Lattice parameter a of In3Ni8Bi (P-6m2) as a function of pressure

For In3Ni8Bi (P-6m2), I searched for the pressure that gives a lattice parameter a of 4.319 Å, within 0.003 Å. The runs used PBE in VASP. At the moment the only settings I can compute are 0, 1.5, 3 and 6 GPa.

The first run, at 0 GPa, gives 4.350 Å. The current value is too high. The relevant fact here is that pressure usually shortens the lattice parameters. Following it, the next setting is 3 GPa. That run gives 4.320 Å. That is close enough to the target of 4.319 Å, and I stopped there.